### Selecting crystals of three elements by formation energy

Which of 13 crystals of three elements has a formation energy of -2.8528 eV/atom, within 0.1000 eV/atom? The formation energy is calculated with r2SCAN in the unnamed plane-wave code, one candidate at a time.

Earlier calculations provide the mean nearest-neighbour distance for all candidates, as shown here.

| candidate | structure | mean nearest-neighbour distance (Å) |
|---|---|---|
| Mg5CdTe6 | Pm | 2.802 |
| NbMoN2 | Imm2 | 2.192 |
| InCuAu2 | I4/mmm | 2.842 |
| WGeO5 | I4mm | 1.801 |
| Ce3HfO8 | P4/mmm | 2.299 |
| SiGe2Sn | Pmn2_1 | 2.451 |
| YIn2N3 | Cmcm | 2.192 |
| PtRhIr2 | P4mm | 2.690 |
| Ti4AlRu5 | P4/mmm | 2.621 |
| ScInO3 | R-3 | 2.078 |
| Ag5SbS4 | Cmc2_1 | 2.487 |
| BaTiS4 | C2/c | 2.330 |
| HfSnS4 | Cm | 2.451 |

In earlier results for crystals of three elements, those whose mean nearest-neighbour distance is larger mostly have a higher formation energy. The selection follows this rule, restricted to crystals of three elements.

The search begins with HfSnS4, whose formation energy comes out at -0.9516 eV/atom. Above target, so a smaller mean nearest-neighbour distance is needed. ScInO3, at 2.078 Å, gives -2.8239 eV/atom. The value lies within the tolerance, so this crystal is the answer to the search.